We want the minimum direct gap of GeSnSeS (single layer) to be 1.23 eV, within 0.01 eV. The question is which biaxial strain in its plane gives this. Calculations with LDA in VASP answer it. The runs can be done at 0, +1, +2 and +4 %. No other settings are possible.

We start at 0 %. The result is 1.21 eV.

Since the first run sits at the end of the range and gives a value that is too low, only one direction is open. We try +1 %. This gives 1.23 eV.

This value is close enough to the target of 1.23 eV. The search stops here.